At what biaxial strain in the (001) plane does the volume per atom of Si2N2O (Cmc2_1) come to 11.66 Å³, within 0.05 Å³? Calculations with PBEsol in VASP provide the answer. I could run the calculations only at the following settings: -4.5, -3, -1.5 and 0 %.

The first run, at -4.5 %, gave 11.01 Å³. The last result was too low, and because stretching a crystal usually gives it more volume, the following run used -3 %. It returned 11.34 Å³. The last two runs, joined by a straight line, point to about -1.5 %. I therefore calculated at -1.5 % and obtained 11.68 Å³. Since this value lies within the tolerance, no further runs were needed, and the search took three runs in total.